### Adjusting pressure to reach a chosen band gap in BaSe (rock salt)

Question: at which pressure does the band gap of BaSe (rock salt) reach 1.57 eV, within 0.01 eV? Calculations with PBEsol in Quantum ESPRESSO are used to find out. We can set up runs at 0, 1.5, 3 and 6 GPa and at no other setting.

Run 1, at 1.5 GPa, yields 1.76 eV.
The value is above the target. To learn the direction, 0 GPa is tried next and gives 1.82 eV.
Straight-line estimate: 6.2 GPa. The run at 6 GPa, nearest to it, yields 1.57 eV.
This meets the target of 1.57 eV. Search ends.